Candidates from crystals of three elements with a target shear modulus

One candidate at a time, the shear modulus of 9 crystals of three elements is calculated with PET-OMat-S in UPET until one comes to 87.32 GPa, within 3.00 GPa.

The mean nearest-neighbour distance of each candidate is known from previous calculations:

| candidate | structure | mean nearest-neighbour distance (Å) |
|---|---|---|
| SnPb2S3 | P-3m1 | 2.963 |
| CuAg2Ir3 | P3m1 | 2.714 |
| Cs4PBr | R-3m | 3.563 |
| HfVO4 | R-3m | 2.108 |
| PdPt5Ge3 | Amm2 | 2.516 |
| AlB3P4 | Amm2 | 2.030 |
| LaGdPt4 | F-43m | 2.910 |
| Hf3Ti2Ge3 | P6_3/mcm | 2.711 |
| Na6SeC | R-3m | 2.681 |

For crystals of three elements, previous results link a larger mean nearest-neighbour distance to a lower shear modulus in most cases, which informs the next choice.

Starting with Cs4PBr gives a shear modulus of 3.51 GPa. The result falls short of the target. Next is a crystal with a smaller mean nearest-neighbour distance, PdPt5Ge3 (2.516 Å), which gives 26.95 GPa. Since the value is below the target, a candidate with a smaller mean nearest-neighbour distance follows: AlB3P4, at 2.030 Å. Result: 89.04 GPa. It matches the target of 87.32 GPa. Search complete after three runs.